This search asks at which biaxial strain in its plane the film height of CeTe3 (single layer) reaches 9.22 Å, within 0.02 Å. SevenNet-l3i5 calculations in SevenNet answer it. A run is possible at -2, -1, 0, +1 and +2 %, and at no setting in between or beyond.

We start at 0 % and obtain 9.06 Å. Too low, but one run leaves the direction unknown. We therefore run at -2 %, which yields 9.23 Å. The target, 9.22 Å, is reached within the tolerance, and the search stops.